**The volume per atom of Li2O (antifluorite) as a function of strain along [111] under uniaxial stress**

For Li2O (antifluorite), the task is to locate the strain along [111] under uniaxial stress that gives a volume per atom of 8.038 Å³, with a tolerance of 0.010 Å³. The runs are done with PBEsol in VASP. The calculations can only be run at the following settings: 0, +1.5, +3 and +4.5 %.

Our first run is at +4.5 %. It gives 8.246 Å³. As stretching a crystal usually gives it more volume, and the present value is too high, the search moves towards +1.5 %. With this setting we obtain 8.106 Å³.

Drawing a straight line through the last two results, we expect the target near 0.0 %. We run the closest available setting, 0 %, and obtain 8.035 Å³. Since this lies within the tolerance, no further runs are needed. In total the search took three runs.